Using mBJ in VASP, we searched for the biaxial strain in the (001) plane that brings the onset of strong absorption of MgSe (zinc blende) to 5.141 eV, with a tolerance of 0.009 eV. Before these calculations, the crystal structures had been relaxed with HSE06. Only the settings -3, -1.5, 0, +1.5 and +3 % were available for runs, and no values between them have been computed.

A first run at 0 % yielded 5.048 eV.

As the value fell short of the target and one point could not show the way, we added a run at −3 %, which returned 5.140 eV.

The result matches the target of 5.141 eV within the tolerance, and with two runs made the search was finished.